**Which of the crystals that contain cadmium meets the transverse speed of sound requirement**

Among 11 crystals that contain cadmium, we look for one whose transverse speed of sound equals 2.979 km/s within 0.070 km/s. MACE 0.3.16 calculates the transverse speed of sound at the MACE-MPA-0 level for one candidate at a time. The following table gives the volume per atom of the candidates, taken from earlier calculations.

```
candidate	volume per atom (Å³)
ZnCdSi4O10 (Amm2)	10.4
ZnAlGa3CdO8 (R3m)	11.1
Mg3CdO4 (Pm)	13.2
CdCu2GeSe2S2 (C2)	22.1
Mg2ZnCdO4 (Pm)	13.3
La2MnCdO6 (R-3)	13.3
CdCuAgSiS4 (I-4)	21.2
ZnCdNiO3 (Imm2)	13.7
ThCdIr (P-62m)	22.6
MgCdSeS (Pmm2)	26.7
MgSc2Al2CdO8 (Pm)	11.6
```

The choice draws on earlier results for crystals that contain cadmium: where the volume per atom is larger, the transverse speed of sound is mostly lower.

Starting with MgSc2Al2CdO8, we obtain 3.617 km/s.

Too high. The next choice is ZnCdNiO3, with a larger volume per atom of 13.7 Å³, and it returns 1.951 km/s.

A straight line through the last two results puts the target at a volume per atom of about 12.4 Å³. The closest remaining candidate is Mg3CdO4, at 13.2 Å³, and it gives 3.009 km/s.

This crystal fits the target of 2.979 km/s, and the search stops here.